The biaxial strain in the (001) plane is sought at which the density of Cs2Ge2I3Br3 (Cm) comes to 4.76 g/cm³, to within 0.01 g/cm³. Runs use PBEsol with VASP. The entries for this crystal cover -3.6, -2.4, -1.2 and 0 % and no other settings.

The search begins at −3.6 % with a result of 4.86 g/cm³. The last result is too high. As stretching a crystal usually lowers its density, the next candidate is −1.2 %, whose run gives 4.66 g/cm³. A straight line through the last two runs reaches the target at about −2.4 %. The nearest available setting, −2.4 %, gives 4.76 g/cm³. With this run the target of 4.76 g/cm³ is reached within the tolerance, after three runs in all.